We search 13 crystals of three elements for one with a minimum direct gap of 2.172 eV, allowing 0.200 eV either way. Each candidate is calculated on its own, with LDA in CP2K 2026.2. Each candidate's mean nearest-neighbour distance is known from earlier calculations, as shown in this table:

| candidate | structure | mean nearest-neighbour distance (Å) |
|---|---|---|
| Al3SbAs2 | I-4m2 | 2.486 |
| SnPbTe2 | P4/nmm | 3.131 |
| Y2Ga5N7 | R-3m | 2.174 |
| TiSiO4 | F-43m | 1.641 |
| GeSnS4 | P2/m | 2.438 |
| Al2InN3 | Immm | 2.030 |
| In8Se7S | P3m1 | 2.614 |
| Ga3AlAs4 | R3m | 2.434 |
| Ge2N2O | Imm2 | 1.765 |
| Zn5CdO6 | Cm | 1.964 |
| Al3InN4 | P-43m | 1.923 |
| SnPbO3 | Amm2 | 2.063 |
| MgAl2O4 | spinel | 1.908 |

We can use a trend seen in earlier results for crystals of three elements. Those with a larger mean nearest-neighbour distance mostly have a smaller minimum direct gap, which tells us where to look. We start with Al3InN4. Its minimum direct gap comes out as 2.821 eV. To bring the value down, we go to a crystal with a larger mean nearest-neighbour distance: SnPbO3, at 2.063 Å. This gives 2.265 eV. This crystal meets the target of 2.172 eV, so no more candidates need to be checked. In total the search took two runs.